This experiment searches 12 crystals that contain scandium for a formation energy of -0.6789 eV/atom, allowing 0.1000 eV/atom either way. Each candidate is calculated separately with PBE, using GPAW 26.7.0. For each candidate, the table lists the mean nearest-neighbour distance obtained in earlier calculations.

```
candidate	structure	mean nearest-neighbour distance (Å)
ScCo6Ge6	P6/mmm	2.4562
ScV2IN2	P-6m2	2.1674
ScAlInN3	Cc	1.9880
ScCrO3	R32	2.0295
ScAlGaN3	P3m1	2.1272
LaScO3	P3m1	2.1950
ScF3	ReO3 type	2.0295
ScHfRu2	P4/mmm	2.7881
ScAsO4	I-4	1.7529
ScPb2BiO6	Imm2	2.1261
ScInSn2	Heusler	3.2187
ScPd5	F-43m	2.7562
```

For crystals that contain scandium, earlier results suggest that the mean nearest-neighbour distance and the formation energy mostly rise together. Candidates with a larger mean nearest-neighbour distance are therefore expected to have a higher formation energy.

Starting with ScAlGaN3, the calculated formation energy is -0.9708 eV/atom. The result lies below the target, which points to a larger mean nearest-neighbour distance. The next candidate is LaScO3, with 2.1950 Å, and it gives -3.3067 eV/atom. The result for LaScO3 moved away from the target, against the rule of thumb, so the mean nearest-neighbour distance is not all that counts. The search continues. Because the last result falls short of the target, ScInSn2 is taken next for its larger mean nearest-neighbour distance of 3.2187 Å. Its result is -0.0638 eV/atom. The result lies above the target, which points to a smaller mean nearest-neighbour distance. The next candidate is ScHfRu2, with 2.7881 Å, and it gives -0.6815 eV/atom. The result for ScHfRu2, -0.6815 eV/atom, meets the target, and the search ends there after four runs.